For ZrVN2 (P4/mmm), the question is at which strain along [110] under uniaxial stress the maximum atomic spin moment reaches 0.967 μB, within 0.006 μB. Calculations with PBEsol in SIESTA 5.4.2 answer it one run at a time. Only the following settings can be computed: 0, +0.75, +1.5 and +2.25 %.

The search opens at 0 %, with a result of 0.896 μB.

The first run already used a setting at one end of the available range, and its result came out too low. That leaves only settings on one side to try, so the next run uses +1.5 %. It gives 0.970 μB.

With this, the target of 0.967 μB is met within the tolerance, and no further runs are needed.

Between the calculated points, the exact value of 0.967 μB would fall at roughly +1.439 %.